We search 12 crystals of space group P3 for a band gap of 2.66 eV within 0.20 eV, calculating each candidate separately with HSE06@PBE in GPAW 26.7.0. We take the crystal structures from relaxations carried out with r2SCAN.

We already know the mean atomic mass of every candidate, as the following table shows.

| candidate | mean atomic mass (u) |
|---|---|
| Mg6Te4SeS | 63.94 |
| HfSi2GeO8 | 36.27 |
| Tl2SnBiAsS6 | 91.25 |
| K2SnBiAsS6 | 61.20 |
| ZrSi3O8 | 25.29 |
| HfSi2PbO8 | 47.49 |
| AlGaI6O18 | 44.08 |
| YGaIn4N6 | 58.50 |
| Ba2SrSi6N2O12 | 32.64 |
| Si2GePbO8 | 38.67 |
| AlGaIn4N6 | 53.34 |
| Zn6Te4SeS | 84.48 |

Earlier results for crystals of space group P3 show that those with a higher mean atomic mass mostly have a smaller band gap. This guides the choice among the candidates. We start with AlGaI6O18, whose band gap comes out as 4.91 eV. Since the value is too high, we move to a higher mean atomic mass and calculate Mg6Te4SeS (63.94 u), which yields 2.78 eV. With this result inside the tolerance, the search is complete.